Target: lattice parameter c of ZnS (P6_3mc) equal to 30.62 Å within 0.03 Å, varying pressure. Method PET-MAD-S 1.6, code UPET. Only 0, 1.5, 3 and 4.5 GPa can be run, and nothing in between.

The initial calculation at 0 GPa gives 31.16 Å. The last value is too high, and pressure usually shortens the lattice parameters. The next setting is therefore 1.5 GPa, with a result of 30.96 Å. A straight line through the last two runs hits the target at about 4.1 GPa. The nearest available setting is 4.5 GPa, which gives 30.61 Å. That is close enough to 30.62 Å to be within the tolerance, so no further runs are needed.